We want the volume per atom of Cu2ZnSnSe4 (I-42m) at 23.67 Å³, within 0.02 Å³. Calculations with SevenNet-0 in SevenNet tell us which biaxial strain in the (001) plane achieves this. Here the calculation accepts only a few settings, namely -1.6, -0.8, 0, +0.8 and +1.6 %.

We begin at +1.6 %, which gives 24.13 Å³.

So far the result is too high. We know that stretching a crystal usually gives it more volume. This points us to 0 %, and the run there gives 23.91 Å³.

We fit a straight line to the last two runs and read off about −1.75 %. The run at −1.6 %, nearest to that, gives 23.66 Å³.

That meets the target: at −1.6 % the value is 23.66 Å³.